This search asks which of 14 crystals that contain indium reaches a formation energy of -0.3201 eV/atom, within 0.0400 eV/atom. We use PBEsol in Quantum ESPRESSO and calculate one candidate at a time.

Earlier calculations already give the volume per atom of each candidate, as listed in the following table.

| candidate | volume per atom (Å³) |
|---|---|
| AlGaInN3 (C2/m) | 10.088 |
| Ga3InSb4 (P-43m) | 29.937 |
| GaInCu2O4 (P-3m1) | 12.211 |
| Al2Ga2InP5 (I-4m2) | 21.212 |
| AlGaIn2P4 (I-4) | 22.593 |
| AlGa2InP4 (P-4m2) | 21.422 |
| In2SeS2 (Imm2) | 26.492 |
| In5As3P2 (R3m) | 27.030 |
| KInH2O2 (Pm) | 12.523 |
| In3Cu5O4 (C2) | 15.748 |
| InAs (wurtzite) | 28.194 |
| In2Cu (I4/mcm) | 19.034 |
| TiInRh2 (Heusler) | 15.242 |
| InAgAu (R3m) | 18.665 |

A useful guide here comes from earlier results for crystals that contain indium. In these, a larger volume per atom is mostly found together with a higher formation energy, and we chose candidates accordingly.

We begin the search with TiInRh2 and obtain a formation energy of -0.6751 eV/atom. The result is below the target. Following the rule of thumb, we turn to a larger volume per atom and try AlGa2InP4 (21.422 Å³), which gives -0.3810 eV/atom. A straight line through the last two results puts the target at a volume per atom of about 22.702 Å³. Of the candidates left, AlGaIn2P4 comes nearest, with 22.593 Å³, and it gives -0.3470 eV/atom. This crystal is therefore the one we set out to find, with -0.3201 eV/atom as the target, and no further candidates needed checking.